The question is at which share of P replaced by Sb the volume per atom of GaIn3P4 (P-43m) reaches 23.7 Å³, within 0.5 Å³. I answered it with PBEsol calculations in the unnamed code. You can't pick an arbitrary value here. Runs are possible only at 0, 25, 50, 75 and 100 %.

The first run, at 100 %, gives 33.1 Å³. Too high on the first try, and that try was already at one end of the range. So the remaining candidates all lie on one side, and the next run uses 75 %, giving 30.6 Å³. The linear estimate through the last two runs is about 6 %. Running the nearest setting, 0 %, gives 24.0 Å³. That meets the target within the tolerance, and the search ends here.

For reference, here are all the runs described above, in the order they were made:

```
share replaced (%)	volume per atom (Å³)
100	33.1
75	30.6
0	24.0
```